The goal is a density of 9.26 g/cm³, with a tolerance of 0.20 g/cm³, among 11 crystals that contain nickel. We work through them one by one with PBE calculations in GPAW 26.7.0. The table gives the mean atomic mass for each candidate, which we have already.

```
candidate          mean atomic mass (u)
NiCuAgSn (F-43m)                  87.20
Ni3Au5 (P4mm)                    145.12
KNi2Se2 (I4/mmm)                  62.89
NbNiSi (P4_222)                   59.89
NiRuSi2 (P2_1)                    53.98
ZrNiCu (P-62m)                    71.15
FeNiB2 (Amm2)                     34.04
LaNi2Si2 (I4/mmm)                 62.49
YHfNi4 (F-43m)                    83.69
CoNi2Sn (F-43m)                   73.76
Al5Ni (P4/mmm)                    32.27
```

Earlier results for crystals that contain nickel show that those with a higher mean atomic mass mostly have a higher density. That gives us a way to choose the next candidate.

First we calculate LaNi2Si2. The result is 6.30 g/cm³. Since that's too low, we look for a higher mean atomic mass. For NiCuAgSn the mean atomic mass is 87.20 u, and the result is 9.28 g/cm³. So this crystal is the match, and the search ends after two runs.